Finding the share of Te replaced by S that gives Cd4Te3Se (Amm2) the wanted formation energy

The question here is what share of Te replaced by S brings the formation energy of Cd4Te3Se (Amm2) to −0.776 eV/atom, to within 0.009 eV/atom. Calculations with r2SCAN in VASP answer it. The runs are limited to the following settings: 0, 33.3, 66.7 and 100 %.

Starting point 66.7 %, result −0.696 eV/atom.

Above target. To see which way to go, the next run is at 100 %, with −0.778 eV/atom.

That meets the target of −0.776 eV/atom within the tolerance. The search is finished.

For exactly −0.776 eV/atom, interpolation between the runs gives roughly 99.2 %.